The target is an ionisation energy of 7.319 eV, with a tolerance of 0.100 eV. There are 13 films that contain titanium to choose from. We calculate them one at a time, with PBEsol in VASP.

Before we start, let us look at what is known. Earlier calculations provide the mean nearest-neighbour distance of each candidate. The table lists them.

```
candidate          crystal structure                     film  mean nearest-neighbour distance (Å)
BaTiNi2Sb2(11-20)                R3m                    6.4 Å                               2.5150
Ti4SeO7(100)                       –  12 Å, Se at the surface                               1.8820
TiNiO3(0001)                     R-3                    9.0 Å                               1.8738
SrCaTi2O6(100)                 I-42m                    8.1 Å                               1.9823
Hf2TiO6(010)                       –   8 Å, Ti at the surface                               1.9419
TiZnO3(0001)                     R-3                    9.2 Å                               1.8884
TiO2(001)                     rutile                    5.9 Å                               1.7925
HfTiO4(100)                       C2                    9.7 Å                               1.8832
TiRuTe(110)             half-Heusler                    8.6 Å                               2.4962
Li2TiO3(010)                    C2/c                    8.6 Å                               1.8964
TiCoBi(110)             half-Heusler                    4.2 Å                               2.2946
HfTiTeO3(001)                      –   7 Å, Te at the surface                               2.0755
ZrTiO4(010)                   P2_1/m                    5.4 Å                               1.8649
```

Earlier work on films that contain titanium gives us a hint. If the mean nearest-neighbour distance is larger, the ionisation energy is mostly lower. We follow this hint when choosing.

Let us begin with Li2TiO3(010). Its ionisation energy is 6.463 eV.

The result is below what we want. We turn to ZrTiO4(010), which has a smaller mean nearest-neighbour distance of 1.8649 Å. Its calculation gives 7.345 eV.

This is the crystal we were looking for. The search stops here.